At what thickness of a film with (111) faces does the density of states near the Fermi level of Sc6In2O (Fm-3m) reach 1.15 states/eV per atom, to within 0.01 states/eV per atom? We answer this with calculations using PBEsol in the unnamed code. Only the settings 5.1, 10.3, 15.4 and 20.5 Å are open to calculation, and no values in between can be tried.

Starting at 5.1 Å, we find 1.37 states/eV per atom.

An extreme setting was used first, and it produced a value above what we want. The search can only go one way from there. The next run, with 10.3 Å, gives 1.29 states/eV per atom.

The result has moved towards the target without reaching it, so we go further, to 15.4 Å, and find 1.20 states/eV per atom.

Right direction, not far enough. At 20.5 Å, one step further, the result is 1.15 states/eV per atom.

This meets the tolerance, and no further runs are needed.